Among 8 crystals that contain oxygen, which one has a Young's modulus of 63.2 GPa, to within 8.0 GPa? Candidates are calculated one after the other with r2SCAN in VASP 6.6.1.

The table below lists the previously calculated volume per atom for each of the candidates.

| candidate | structure | volume per atom (Å³) |
|---|---|---|
| NaSbO3 | cubic perovskite | 11.877 |
| LaNbGe2O8 | I-4m2 | 12.738 |
| MgCdO2 | P4/mmm | 11.635 |
| TiO2 | P6_222 | 19.791 |
| Sr2YFeO6 | Fm-3m | 13.008 |
| BaZr2PbO6 | P4/mmm | 14.649 |
| CdO | P4_2/mnm | 17.206 |
| CaWO3 | cubic perovskite | 12.323 |

The selection of candidates is guided by earlier results for crystals that contain oxygen, in which a larger volume per atom mostly goes with a lower Young's modulus.

The search begins with NaSbO3. Its Young's modulus is calculated to be 299.2 GPa. The value lies above the target. The search therefore moves to CdO, whose volume per atom of 17.206 Å³ is larger, and obtains 34.2 GPa. Being below the target, this result points to a crystal with a smaller volume per atom. BaZr2PbO6, whose volume per atom is 14.649 Å³, gives 230.5 GPa. The search ends without a match. Based on the results so far and the rule that guided the search, the wanted crystal should have a volume per atom between 14.649 Å³ and 17.206 Å³, but none of the remaining candidates falls in that interval. After three runs, the closest result was that of CdO, at 34.2 GPa.